Search over biaxial strain in the (100) plane for the target volume per atom of Al2In2Sb3As (Pmm2)

This search looks for the biaxial strain in the (100) plane at which the volume per atom of Al2In2Sb3As (Pmm2) comes to 30.22 Å³, within 0.06 Å³, using PET-OMAD-S in UPET. The available runs cover -1.6, -0.8, 0, +0.8 and +1.6 % and no other settings.

The search begins at 0 %, with a result of 30.04 Å³.

Because stretching a crystal usually gives it more volume, a result that is too low points to +1.6 % as the next setting. That run gives 30.66 Å³.

From a linear estimate on the last two points, the target lies at about +0.46 %. The run at the nearest setting, +0.8 %, gives 30.34 Å³.

Between 0 % and +0.8 % there is no further setting, and the target of 30.22 Å³ sits between their results. Neither is within the tolerance. The search reports +0.8 % as the closest, at 30.34 Å³, and estimates by a straight line that the target lies near +0.48 %.